Reaching a set in-plane stress in LaPbB12 (P4/mmm) by varying the biaxial strain in the (001) plane

Which biaxial strain in the (001) plane puts the in-plane stress of LaPbB12 (P4/mmm) at -10.49 GPa, within 0.90 GPa? Calculations with PBEsol in VASP 6.6.1 settle it. Runs are only available at -2, -1, +1 and +2 %.

Starting at +2 %: 8.51 GPa.

Since more stretching needs more tensile stress and the value so far is too high, -1 % is the next setting to try. It gives -4.89 GPa.

A linear estimate from the last two runs points to about -2.3 %, so I ran the nearest setting, -2 %: -10.24 GPa.

This is within the tolerance, and the search is done.

The runs described above, in order:

| strain (%) | in-plane stress (GPa) |
|---|---|
| 2 | 8.51 |
| -1 | -4.89 |
| -2 | -10.24 |